We ask at which thickness of a film with (010) faces the density of states near the Fermi level of ZrNi (Cmcm) reaches 0.852 states/eV per atom, within 0.009 states/eV per atom, and answer this with PBEsol calculations in VASP. It should be kept in mind that the calculations were restricted to 4.9, 9.9, 14.8 and 19.7 Å.

The search opens with a run at 4.9 Å, which gives 1.021 states/eV per atom. A value that is too high at the very end of the range leaves only one direction open. The search accordingly moves to 14.8 Å, where the result is 0.886 states/eV per atom. The direction was correct, though the step was not large enough. At 19.7 Å, further on, the value is 0.850 states/eV per atom. This meets the target of 0.852 states/eV per atom within the tolerance, which concludes the search after three runs.